We look for the pressure that gives WTeS (R3m) a band gap of 0.953 eV, within 0.006 eV. Each run is an HSE06@PBE calculation in GPAW. The crystal structures were relaxed beforehand with a different method, rev-vdW-DF2. Runs were possible at a fixed set of settings only. These were 0, 0.5, 1 and 2 GPa.

At 0 GPa, the calculation gives 0.985 eV.

A value that is too high at an end of the range leaves just one direction to go. So the search moves to 1 GPa. This run gives 0.919 eV.

Draw a straight line through the last two points. It reaches the target near 0.48 GPa. At 0.5 GPa, the nearest option, the result is 0.950 eV.

The value is within the tolerance. No further runs are needed.